**Share of Si replaced by Ge and the lattice parameter a of PdPt2IrSi4 (Pm)**

The aim was to find the share of Si replaced by Ge that brings the lattice parameter a of PdPt2IrSi4 (Pm) to 5.5673 Å, within 0.0020 Å. I calculated it with r2SCAN in VASP 6.6.1. The answer has to come from runs at 0, 6.25, 12.5 and 25 %, as I cannot run at any other setting.

My first run was at 6.25 %, and the result is 5.5455 Å. Since the result is too low and one run cannot show the direction, I ran a second calculation at 25 %. The result is 5.5663 Å. This is within the tolerance, so I ended the search here.